Which of 9 crystals that contain tellurium has an electronic permittivity of 7.8, to within 0.1? We calculate the electronic permittivity for one candidate at a time, using r2SCAN in the unnamed plane-wave code.

We start from what earlier calculations have already established, namely the band gap of each candidate, given in the table that follows.

```
candidate	band gap (eV)
BeTe (zinc blende)	2.38
Pb4TeSO10 (Cm)	2.11
ZnBeTe2 (P-4m2)	2.07
ZnBeTeSe (Pmm2)	1.93
ZnTe (zinc blende)	1.79
ZnBe3Te4 (P-43m)	2.26
ZnTe (wurtzite)	1.83
Zn3BeTe4 (P-43m)	2.29
MgTe (zinc blende)	3.11
```

For crystals that contain tellurium, earlier results indicate that band gap and electronic permittivity mostly run against each other. A larger band gap tends to mean a smaller value of electronic permittivity, and we let this steer the search.

Beginning with BeTe, we find 6.9. We are below the target and therefore move to a smaller band gap. For Pb4TeSO10, at 2.11 eV, we find 4.1. With Pb4TeSO10 the value moved the wrong way, which shows that the band gap is not the only thing that matters. We carry on. Since the result is too low, we choose ZnTe (zinc blende), whose band gap of 1.79 eV is smaller. The calculation gives 7.8. The result meets the condition, so this is the crystal sought, found after three runs.